At which pressure does the volume per atom of TiSnPb2O6 (P4/mmm) reach 12.622 Å³, within 0.030 Å³? To answer this, calculations with PBEsol in VASP are run at several settings. For this question we are restricted to runs at 0, 3, 6 and 9 GPa.

A first calculation at 0 GPa returns 12.812 Å³.

The result up to this point is too high. It is known that pressure lowers the volume per atom, so the setting has to be shifted accordingly, and with 6 GPa the calculation gives 12.410 Å³.

A straight line through the last two runs reaches the target at about 2.8 GPa. The nearest available setting is 3 GPa, and there the result is 12.602 Å³.

This meets the target: at 3 GPa the result is 12.602 Å³, reached after three runs in all.

All of the calculations mentioned above appear in the table below, listed in the order in which they were run.

```
pressure (GPa),volume per atom (Å³)
0,12.812
6,12.410
3,12.602
```